We determine the share of Ti replaced by Hf at which the static permittivity of TiO2 (P4_2/mnm) reaches 419.5 within 20.0, using PBEsol calculations in VASP. Calculations are available only at the following settings: 0, 50, 75 and 100 %.

Starting at 100 %, the calculation returns 26.1. An extreme setting was tried first. Its result was too low, which leaves only the settings on one side of it. Of these, 75 % is run next and gives 50.1.

Proceeding in the same direction to 0 % gives 424.9. The target of 419.5 is thus reached within tolerance after three runs. Interpolating between the calculated points, 419.5 is reached at about 1.1 %.